Aim of this experiment: find the strain along [1-100] under uniaxial stress that brings the density of ZrHfCN (P3m1) to 10.05 g/cm³ (tolerance 0.01 g/cm³). Method: PET-OMat-S, as implemented in UPET 0.3.1. Keep in mind that calculations are possible at -2.4, -1.2, 0, +1.2 and +2.4 % and at no other settings.

We begin with 0 %, which yields 9.91 g/cm³. Known from physics: stretching a crystal usually lowers its density. With the current value too low, the search moves to -2.4 % and obtains 10.05 g/cm³. The target is reached within the tolerance after two runs, and the search is complete.